### Screening crystals that contain silicon for a target mean nearest-neighbour distance

Which of 8 crystals that contain silicon has a mean nearest-neighbour distance of 2.499 Å within 0.007 Å is determined by MACE-MPA-0 calculations in MACE, one candidate at a time. For all candidates, the mean atomic mass is known beforehand:

| candidate | structure | mean atomic mass (u) |
|---|---|---|
| LaNiSi2 | Cmcm | 63.44 |
| Fe3Ni3Si2 | Pmmm | 49.97 |
| Si5Ge2 | Cm | 40.81 |
| Si4Ge3Sn | P3m1 | 56.12 |
| MoSiC2 | R3m | 37.01 |
| Mn2SiGe | P2_1 | 52.65 |
| NiPt3Si4Ge4 | P4/mmm | 87.23 |
| ZrHfTi2Si8 | Cm | 49.18 |

The choice is guided by earlier results for crystals that contain silicon: where the mean atomic mass is higher, the mean nearest-neighbour distance is mostly larger as well.

We start with MoSiC2, which gives 1.928 Å.

Too low, so we move to a higher mean atomic mass: NiPt3Si4Ge4, with 87.23 u, gives 2.503 Å.

The result is within tolerance, and the search ends with this crystal after two runs.